The search covers 14 crystals that contain zirconium and looks for a density of 5.54 g/cm³ within 0.10 g/cm³. Each candidate is calculated in turn with PBE in Quantum ESPRESSO 7.5. The mean atomic mass of each candidate is already known:

```
candidate,structure,mean atomic mass (u)
SrCaZr2O6,Imm2,40.61
ZrH2,fluorite,31.08
Ba2ZrTiO6,Fm-3m,50.97
Zr2HfNi3Sn3,Imm2,99.24
Zr3Ni2PdSi3,P3m1,64.64
Zr3Hf3TiN7,I4mm,68.22
ZrNbSi2O8,I-4m2,30.69
ZrTi3N4,Cmmm,36.36
ZrTi2N3,Immm,38.16
BaSrZr2O6,Imm2,50.34
Zr4ZnAg,Cmmm,89.69
ZrTiPb2O6,Imm2,64.95
Zr2HfTiO8,Amm2,44.73
ZrNbCN,R3m,52.54
```

The choice is guided by earlier results for crystals that contain zirconium: a higher mean atomic mass there mostly comes with a higher density. The first candidate is Ba2ZrTiO6, with a density of 6.03 g/cm³. To lower the result, Zr2HfTiO8 is tried, with a lower mean atomic mass of 44.73 u. It gives 6.65 g/cm³. Against the rule of thumb, Zr2HfTiO8 moved the result away from the target. Mean atomic mass alone does not decide, and the search goes on. Next, with a lower mean atomic mass: ZrNbSi2O8 (30.69 u), giving 4.62 g/cm³. From a straight line through the last two runs, the target lies near a mean atomic mass of 37.05 u. ZrTi3N4 (36.36 u) is nearest among the rest and gives 5.85 g/cm³. Next, with a lower mean atomic mass: ZrH2 (31.08 u), giving 5.58 g/cm³. This crystal is the one sought, and the search ends.